The biaxial strain in the (111) plane at which Ti3AlN (Pm-3m) reaches a target density

The aim here is to find the biaxial strain in the (111) plane that gives Ti3AlN (Pm-3m) a density of 4.43 g/cm³ within 0.01 g/cm³. All calculations were done with r2SCAN in VASP 6.6.1. Only -3, -1.5, 0, +1.5 and +3 % can be used as settings.

I started at -3 %, which gives 4.50 g/cm³. I found the value to be too high. As stretching a crystal usually lowers its density, the next setting to try was 0 %, and it gave 4.39 g/cm³.

A straight line through the last two runs reaches the target at about -1.1 %. The nearest available setting is -1.5 %, which gives 4.44 g/cm³. The value is within the tolerance, so the search was complete after three runs.